Finding the biaxial strain in the (0001) plane that gives Al2InN3 (P-3m1) its wanted minimum direct gap

For Al2InN3 (P-3m1), we search for the biaxial strain in the (0001) plane that brings the minimum direct gap to 2.319 eV, within 0.020 eV. Each run uses PBEsol+D3 in GPAW 26.7.0. A relaxation with PBE precedes these calculations and supplies the structures. Only the settings -2, -1, 0, +1 and +2 % are available for a run, and the search stays within them.

At -1 %, the first calculation yields 2.716 eV.
We need a second point, because the value is too high and one run does not show the way. At +1 % we get 2.521 eV.
From a straight line through the last two points, the target lies at about +3.1 %. The nearest setting, +2 %, gives 2.317 eV.
That is close enough to the target of 2.319 eV, and the search ends here.